To find which of 15 crystals that contain lutetium came to a band gap of 1.04 eV, within 0.10 eV, candidates were calculated singly in CP2K with PBE. Values of mean nearest-neighbour distance from earlier calculations were available for all candidates and are given below.

| candidate | structure | mean nearest-neighbour distance (Å) |
|---|---|---|
| LuPtSn | P-62m | 2.8739 |
| LuScInN3 | Imm2 | 2.2990 |
| LuYV2O8 | I-4 | 1.8393 |
| LuS | zinc blende | 2.5789 |
| Lu3GaO6 | R3 | 2.1040 |
| Lu2Pb2O7 | C2/m | 2.0964 |
| Lu2Pb2O7 | Fd-3m | 2.2145 |
| LuNbO4 | I4_1/amd | 1.9191 |
| Lu2CdSe4 | spinel | 2.7360 |
| LuRh3B | Pm-3m | 2.2639 |
| LaLu2TiO6 | P3m1 | 2.2175 |
| Lu2Ru2SiGe | Pmn2_1 | 2.6162 |
| LaLuCu2O4 | C2/m | 1.9631 |
| LuVMo2 | P2/m | 2.6509 |
| LuTe | NiAs type | 3.0487 |

Earlier results for crystals that contain lutetium showed that those with a larger mean nearest-neighbour distance mostly had a smaller band gap, and this guided the choice of candidates. LuVMo2 was calculated first. Its band gap was 0.00 eV. Since the value fell short of the target, the next candidate was LuScInN3, with a smaller mean nearest-neighbour distance of 2.2990 Å. Its result was 1.14 eV. With this result the crystal sought was found, and no further candidates were calculated.